Using PBEsol in VASP, we seek the biaxial strain in the (001) plane for which the minimum direct gap of Si3GeO8 (Cmmm) comes to 3.94 eV, allowing a tolerance of 0.02 eV. Only the settings -1.6, -0.8, 0, +0.8 and +1.6 % were available for the calculations, and any answer must be drawn from them.

A first calculation at 0 % gives 3.85 eV. That value falls short of the target, but one run alone does not tell which way to move, so we add a run at -0.8 %, which gives 3.95 eV. The value is therefore acceptable, and the search concludes after two runs in total. Interpolated between the calculated settings, the point giving exactly 3.94 eV lies at about -0.720 %.